Finding the biaxial strain in the (001) plane that gives TiTaSiGe (Pmmm) a chosen density

At which biaxial strain in the (001) plane does the density of TiTaSiGe (Pmmm) reach 8.425 g/cm³, within 0.007 g/cm³? We answer this with calculations using PET-OMat-S in UPET 0.3.1. The available settings are 0, +0.75, +1.5 and +2.25 %. Values between them cannot be run.

Run 1 is at 0 % and gives 8.569 g/cm³.

The next run uses +1.5 % and gives 8.471 g/cm³. This choice follows from two facts: the value so far is too high, and stretching a crystal usually lowers its density.

The linear estimate from the last two runs is about +2.20 %. At +2.25 %, the nearest available setting, the result is 8.421 g/cm³.

This lies within the tolerance around the target, and the search is complete after three runs.